## The electron affinity across films with (11-20) faces and the search for a match

The question here is which of 12 films with (11-20) faces has an electron affinity of 4.275 eV to within 0.050 eV. We calculate the electron affinity candidate by candidate with PBEsol+D3(BJ), using VASP. The crystal structures had been relaxed with PBE before these calculations.

For reference, the table below lists the band gap of each candidate, taken from earlier calculations.

| candidate | crystal structure | film | band gap (eV) |
|---|---|---|---|
| Al2InN3(11-20) | P3m1 | 9.8 Å | 1.1 |
| AlInAs2(11-20) | R3m | 8.4 Å | 1.2 |
| Cd2SeS(11-20) | P3m1 | 6.4 Å | 1.8 |
| Hg5Te3Se2(11-20) | R3m | 9.2 Å | 0.6 |
| CdSnP2(11-20) | R3m | 4.2 Å | 1.3 |
| Bi(11-20) | R-3m | 6.9 Å | 0.2 |
| Ga5As2P3(11-20) | R3m | 7.9 Å | 1.1 |
| ZnCdO2(11-20) | P3m1 | 5.2 Å | 1.1 |
| CdZnS2(11-20) | R3m | 4.0 Å | 2.4 |
| Ca2TeSe(11-20) | R-3m | 8.7 Å | 1.8 |
| MgZnSe2(11-20) | P3m1 | 8.3 Å | 2.3 |
| ZnCdTe2(11-20) | R3m | 4.5 Å | 2.1 |

We are guided by earlier results for films with (11-20) faces, in which a larger band gap mostly came with a smaller electron affinity.

Calculating MgZnSe2(11-20) first, we find an electron affinity of 3.775 eV.

Since the value is too low, the next candidate should have a smaller band gap. We chose Cd2SeS(11-20), with 1.8 eV, and found 4.165 eV.

This is too low, so we turn to a crystal with a smaller band gap: CdSnP2(11-20), whose band gap is 1.3 eV. It gives 4.247 eV.

This meets the target of 4.275 eV within the tolerance, so the search ends with this crystal.